Which of these 10 crystals of the Cu3Au type has a maximum zone-centre phonon frequency without LO shift of 183 cm⁻¹, within 5 cm⁻¹? I calculate the maximum zone-centre phonon frequency without LO shift one candidate at a time, with SevenNet-0 in SevenNet. From previous calculations, the candidates have the following mean nearest-neighbour distances:

```
candidate  mean nearest-neighbour distance (Å)
VRh3                                    2.6986
TaIr3                                   2.7778
SrPb3                                   3.5642
TiCu3                                   2.6142
TaCo3                                   2.5745
TaRh3                                   2.7607
HfAg3                                   2.9747
Co3Mo                                   2.5434
GaRu3                                   2.7026
VZn3                                    2.7107
```

Previous results for crystals of the Cu3Au type link mean nearest-neighbour distance and maximum zone-centre phonon frequency without LO shift. Those with a larger mean nearest-neighbour distance mostly have a lower maximum zone-centre phonon frequency without LO shift, and I choose on that basis.

I begin with Co3Mo and get a maximum zone-centre phonon frequency without LO shift of 226 cm⁻¹.

That is above the target. Next is TaRh3, with a larger mean nearest-neighbour distance of 2.7607 Å. Result: 142 cm⁻¹.

Linear estimate: the target lies near a mean nearest-neighbour distance of 2.6546 Å. The closest remaining candidate is TiCu3 (2.6142 Å), which gives 237 cm⁻¹.

The last two results, joined by a straight line, point to a mean nearest-neighbour distance of about 2.6975 Å. I pick VRh3, at 2.6986 Å, and get 186 cm⁻¹.

That matches 183 cm⁻¹, so the search ends here.